### Selecting among crystals of space group P-3m1 by formation energy

To find which of 13 crystals of space group P-3m1 reaches a formation energy of -2.5532 eV/atom within 0.1000 eV/atom, the candidates are calculated one after another with the unnamed code at the r2SCAN level. For each of the candidates, the mean nearest-neighbour distance has already been calculated in earlier work, and these values are collected in the table below.

```
candidate  mean nearest-neighbour distance (Å)
VCuS2                                     2.47
Hf2TiN3                                   2.21
Al3Rh2                                    2.50
Al3Ni2                                    2.42
Hf2TiCN2                                  2.23
Al3Co2                                    2.40
MgSc2HfO6                                 2.03
AgAu3                                     2.89
SiCO4                                     1.45
Al3Ir2                                    2.50
Mg3P2                                     2.58
Ga3Ni2                                    2.42
W5Mo4                                     2.73
```

Since earlier results for crystals of space group P-3m1 show that those with a larger mean nearest-neighbour distance mostly have a higher formation energy, the mean nearest-neighbour distance of each candidate offered a guide to where its formation energy would lie.

1. Calculated first, MgSc2HfO6 has a formation energy of -3.4283 eV/atom.
2. Too low a result leads next to Al3Co2, whose mean nearest-neighbour distance of 2.40 Å is larger, and the calculation gives -0.3652 eV/atom.
3. Drawing a straight line through the two most recent results places the target at a mean nearest-neighbour distance of roughly 2.14 Å, which leads to Hf2TiN3 (2.21 Å) and a result of -1.8859 eV/atom.

In this case the search was unsuccessful. Its guiding rule and the data gathered indicate that the wanted crystal would have a mean nearest-neighbour distance between 2.03 Å and 2.21 Å. Because no untested candidate lies within that interval, the search stopped at this point, with Hf2TiN3's value of -1.8859 eV/atom as the nearest result.